## Search among crystals that contain tellurium for a target density

Our aim was to identify, among 14 crystals that contain tellurium, a crystal with a density of 4.4 g/cm³ to within 0.1 g/cm³. Each candidate's density was calculated in turn with optPBE-vdW in VASP 6.6.1. Below, each candidate appears with its mean atomic mass, which was available from the outset.

```
candidate	structure	mean atomic mass (u)
NbTe2	R3m	116
ZnAgAuGeTe4	P2	119
In3AgAs2Te2	P-4m2	107
GaInTeS2	Cc	75
ZnInBiTe	R3m	129
InCuTeS	Cc	85
AlSiTe	R-3m	61
TiMoTe2S2	P-6m2	77
Cu4SiGeTe6	Cm	93
Ga2TeS2	I4_1md	66
Y3AgAs2Te2	P-4m2	97
Sn3Te2Se	P-3m1	115
Si2Te3S	Cm	79
WTe2	R3m	146
```

Earlier results for crystals that contain tellurium show that those with a higher mean atomic mass mostly also have a higher density, and this was used to guide the choice of candidates.

A first calculation, for Ga2TeS2, yielded a density of 4.1 g/cm³. With the value below the target, we moved to GaInTeS2, whose mean atomic mass of 75 u is higher, and found 4.2 g/cm³. Drawing a straight line through the two most recent results points to a mean atomic mass of roughly 93 u. Among the candidates left, Cu4SiGeTe6 lies closest, at 93 u, and its calculation returned 5.6 g/cm³. That was higher than wanted, so the search continued with TiMoTe2S2, which has a lower mean atomic mass at 77 u. Its result was 5.6 g/cm³. After four runs, the search closes without finding the crystal it was looking for. The rule behind the search, applied to the results so far, calls for a mean atomic mass between 75 u and 77 u, but no candidate that remains untried lies within those bounds. Of the crystals computed, GaInTeS2 came closest, with 4.2 g/cm³.